Among 10 crystals with the rock-salt structure, one with a mean nearest-neighbour distance of 3.0050 Å within 0.0200 Å is sought. Candidates are calculated one after another using revPBE+D3(BJ) in Quantum ESPRESSO 7.5. The mean atomic mass of each candidate is already known and is listed below.

| candidate | mean atomic mass (u) |
|---|---|
| InSe | 96.90 |
| InN | 64.41 |
| AgBr | 93.89 |
| InAs | 94.87 |
| BaO | 76.66 |
| CaO | 28.04 |
| SrO | 51.81 |
| InSb | 118.29 |
| MgO | 20.15 |
| NaBr | 51.45 |

Earlier results for crystals with the rock-salt structure show that those with a higher mean atomic mass mostly have a larger mean nearest-neighbour distance. This trend guides the choice of candidates.

The initial calculation, for InSe, yields 2.9037 Å. This is too low, so a crystal with a higher mean atomic mass is taken next: InSb, whose mean atomic mass is 118.29 u. It gives 3.0183 Å. This crystal thus meets the target of 3.0050 Å within the tolerance and ends the search after two runs.